This section determines the pressure that gives InTlSeS (P4/mmm) a density of 7.680 g/cm³, within 0.010 g/cm³, from PET-OMAD-S calculations in UPET. The available settings are limited to 0, 0.5, 1 and 2 GPa.

Our starting point is 0 GPa, with a result of 7.435 g/cm³. We know that pressure raises the density. As the present value is too low, the search continues with 0.5 GPa and obtains 7.499 g/cm³.

The last two runs define a straight line that meets the target at about 1.91 GPa. We therefore calculate at 2 GPa, the nearest option, which gives 7.680 g/cm³. This satisfies the tolerance, and the search concludes.